Target: a formation energy of -0.446 eV/atom, within 0.020 eV/atom, among 15 crystals of space group R3m that contain phosphorus. Each candidate is calculated with PBE+D3 in CP2K, one after the other. Earlier calculations give the volume per atom of each candidate, listed below.

```
candidate    volume per atom (Å³)
Al2PN                       15.05
In5Sb4P                     33.81
GaBP2                       15.86
Ga3In2As4P                  25.07
Al5Sb4P                     27.76
In4As3P                     28.39
Al5Ga2As5P2                 22.48
AlGaSbP                     25.13
Al2AsP                      21.87
Al5B2As5P2                  19.81
Al2In3As4P                  26.03
Ga2AsP                      22.00
Al4Sb3P                     27.41
Al5In2As5P2                 23.96
AlIn3SbP3                   26.76
```

Earlier results for crystals of space group R3m that contain phosphorus show that those with a larger volume per atom mostly have a higher formation energy. The search uses this to choose the next candidate. The search starts with AlIn3SbP3, which gives -0.255 eV/atom. Since the value is above the target, a crystal with a smaller volume per atom is chosen next. This is Al2AsP, at 21.87 Å³, and it gives -0.575 eV/atom. From the last two results, a linear estimate puts the target at about 23.84 Å³ in volume per atom. Among those left, Al5In2As5P2 is nearest at 23.96 Å³, and its result is -0.437 eV/atom. The value meets the target -0.446 eV/atom within the tolerance, so this crystal is the result of the search.